Calculations with the unnamed plane-wave code, using PBEsol, are performed candidate by candidate in order to find which of 11 crystals of space group Immm has a mean nearest-neighbour distance of 2.625 Å, within 0.040 Å.

For each candidate, the mean atomic mass is available beforehand, as shown below.

```json
[
  {"candidate": "ZrHf2Se6", "mean atomic mass (u)": 102.45},
  {"candidate": "Mn5CoSn6", "mean atomic mass (u)": 87.16},
  {"candidate": "TaNbP2O8", "mean atomic mass (u)": 38.65},
  {"candidate": "Hf3SiO8", "mean atomic mass (u)": 57.63},
  {"candidate": "HfSi2", "mean atomic mass (u)": 78.22},
  {"candidate": "Li2Cu2NCl", "mean atomic mass (u)": 31.74},
  {"candidate": "BaSrCo6O8", "mean atomic mass (u)": 44.16},
  {"candidate": "WSn3O8", "mean atomic mass (u)": 55.66},
  {"candidate": "CaMg3C8", "mean atomic mass (u)": 17.42},
  {"candidate": "Hf2SiSnO8", "mean atomic mass (u)": 52.65},
  {"candidate": "Ba2CuO3", "mean atomic mass (u)": 64.37}
]
```

Among crystals of space group Immm, a higher mean atomic mass has generally gone together with a larger mean nearest-neighbour distance in earlier results. The search makes use of this. For BaSrCo6O8, the first crystal calculated, the mean nearest-neighbour distance is 1.963 Å. As the result falls short of the target, the next candidate should have a higher mean atomic mass. Mn5CoSn6, with 87.16 u, yields 2.645 Å. The result agrees with the target of 2.625 Å to within the tolerance, so this crystal is the one required.